**Determination of the share of Sc replaced by In yielding a specified volume per atom for CuScO2 (R-3m)**

The question is at which share of Sc replaced by In the volume per atom of CuScO2 (R-3m) comes to 12.94 Å³, within 0.05 Å³. It was answered by calculations with LDA+U using the unnamed plane-wave code. Runs are restricted to the settings 0, 33.3, 66.7 and 100 %.

A first run was made at 100 % and gave 13.29 Å³. Since the first run, at the outermost setting, gave too high a value, only one direction was left open. Accordingly, 66.7 % was examined next, and 12.97 Å³ was obtained. This lies within the tolerance, and the search was ended after two runs.